The maximum zone-centre phonon frequency without LO shift of MgGeN2 (R3m) should reach 830.14 cm⁻¹ within 1.00 cm⁻¹. The biaxial strain in the (0001) plane is varied to find the point. Method: r2SCAN, program: VASP 6.6.1. Calculations can be done for -0.75, 0, +0.75 and +1.5 % and for no other settings.

The search starts at 0 %, which gives 836.61 cm⁻¹. The value lies above the target. A second run at -0.75 % should show the direction. It gives 844.36 cm⁻¹.

The last two points on a straight line give about +0.63 % for the target. The run goes to +0.75 %, the nearest option, and gives 829.51 cm⁻¹. This lies within the tolerance. The search ends.